The question is at what biaxial strain in the (0001) plane the strain normal to the plane of MnFe2Ni9 (P-3m1) equals 1.5 %, give or take 0.2 %. Each run is an MEAM calculation in LAMMPS. Only a fixed set of settings can be run here: -3, -1.5, +1.5 and +3 %.

The search begins at −3 %, with a result of 2.1 %. We are too high at the moment. Since a crystal that is stretched in a plane usually gets thinner across it, −1.5 % is the sensible next step. It comes out at 1.0 %. The search ends without a match. The target of 1.5 % falls between the results for −3 % and −1.5 %, two neighbouring settings, and neither result is close enough. −1.5 % comes nearest with 1.0 %. Interpolating linearly puts the target at about −2.2 %.